The question here is which of 14 crystals that contain molybdenum has a formation energy of -0.26 eV/atom, within 0.06 eV/atom. I calculated the formation energy for one candidate at a time with rSCAN in VASP.

The mean atomic mass of each candidate is already known and is listed below.

| candidate | structure | mean atomic mass (u) |
|---|---|---|
| TaNbMo2 | P4/mmm | 116.4 |
| WMoSbAsP2 | Cm | 89.7 |
| ReMo3 | P4/mmm | 118.5 |
| NbMoSiC | P3m1 | 57.2 |
| ReWMoO9 | P3m1 | 50.8 |
| IrMoGe2 | P2_1 | 108.4 |
| MoSi2 | P6_222 | 50.7 |
| TaMo2B6 | R-3m | 48.6 |
| ReWMoSe9 | P3m1 | 98.1 |
| WMoSb2P2 | Cm | 97.5 |
| TiMoN2 | P-6m2 | 43.0 |
| IrMo | CsCl type | 144.1 |
| Ta2WMo | Heusler | 160.4 |
| VMo3 | Fm-3m | 84.7 |

Earlier results for crystals that contain molybdenum show that those with a higher mean atomic mass mostly have a higher formation energy, and I used this to guide the choice. I began with VMo3, which gave -0.11 eV/atom. This is too high, so I turned to a crystal with a lower mean atomic mass: NbMoSiC, whose mean atomic mass is 57.2 u. It gave -0.19 eV/atom. With the result too high, a lower mean atomic mass was called for, and ReWMoO9 (50.8 u) came next, giving -2.00 eV/atom. The search produced no crystal with the desired property. The closest value, -0.19 eV/atom, was obtained for NbMoSiC. According to the computed results and the selection rule, a suitable crystal should have a mean atomic mass between 50.8 u and 57.2 u, but none of the candidates still untried has a mean atomic mass in that range.